This search covers 11 crystals that contain antimony. We seek a minimum direct gap of 1.55 eV within 0.10 eV. Each candidate is calculated in turn with WC in FLEUR. The structures come from an earlier relaxation with PBEsol.

We already know the mean atomic mass of all candidates. The table shows it.

```
candidate   structure  mean atomic mass (u)
AlGa2Sb3        I-4m2                    89
NaBeSb       P6_3/mmc                    51
Li2NbSbO6         R-3                    32
Ca4Sb2O        I4/mmm                    60
Sb4N3F3          C2/m                    59
AlGa2SbAs2      I-4m2                    73
Ca2SbCl          P3m1                    59
GaBSbP           P3m1                    58
Ba2ZnSb2         Ibam                   117
Li2TaSbO6          R3                    41
AlGaSbP          Pmm2                    62
```

The choice follows a trend from earlier results for crystals that contain antimony: where the mean atomic mass is higher, the minimum direct gap is mostly smaller.

First, Li2NbSbO6: the minimum direct gap is 3.33 eV. Since the value is too high, we try AlGaSbP. Its mean atomic mass of 62 u is higher. The result is 0.31 eV. A straight line through the last two results puts the target at a mean atomic mass of about 50 u. Of the remaining candidates, NaBeSb comes nearest, at 51 u. It gives 1.58 eV. This crystal matches the target of 1.55 eV. No further candidates are needed.